At which biaxial strain in the (001) plane does the volume per atom of YSc2N3 (I4/mmm) reach 12.781 Å³, within 0.020 Å³? We answer this with r2SCAN calculations in VASP. Runs can be performed at 0, +0.8, +1.6 and +2.4 %, but not at any intermediate setting.

We start at 0 %, which gives 12.631 Å³. The result so far is too low. Since stretching a crystal usually gives it more volume, we move to +1.6 %, which gives 12.930 Å³. Drawing a straight line through the latest two points puts the target near +0.80 %. At +0.8 %, the closest setting, the result is 12.778 Å³. This lies within the tolerance, which completes the search.